Which of 14 crystals of space group I4/m has a longitudinal speed of sound of 4.08 km/s, within 0.30 km/s? The longitudinal speed of sound is computed one candidate at a time with PBEsol in VASP.

Earlier calculations give the mean nearest-neighbour distance of each candidate:

| candidate | mean nearest-neighbour distance (Å) |
|---|---|
| Zr5Se4 | 2.75 |
| TaAg4 | 2.82 |
| Ni4Mo | 2.50 |
| Ba2HfPbO6 | 2.22 |
| Ba2CaWO6 | 2.13 |
| Tl2Te5 | 2.92 |
| Mg4ZnO5 | 2.10 |
| Tl2TeS4 | 2.59 |
| YSc4N5 | 2.21 |
| ScAg4 | 2.88 |
| Pt4Mo | 2.73 |
| YIn4N5 | 2.28 |
| Sc4AlN5 | 2.16 |
| NbNi4 | 2.49 |

The choice uses a trend from earlier results for crystals of space group I4/m: where the mean nearest-neighbour distance is larger, the longitudinal speed of sound is mostly lower.

The first candidate is Sc4AlN5, with a longitudinal speed of sound of 10.08 km/s.

Above the target. A larger mean nearest-neighbour distance is tried with Tl2Te5 (2.92 Å), which gives 2.13 km/s.

By a linear estimate the target needs a mean nearest-neighbour distance of about 2.73 Å. I ran Pt4Mo (2.73 Å), the nearest remaining, and got 4.91 km/s.

Joining the last two results by a straight line, the target falls at a mean nearest-neighbour distance of about 2.79 Å. Next is TaAg4, at 2.82 Å: 4.06 km/s.

So this one matches 4.08 km/s, and the search ends here.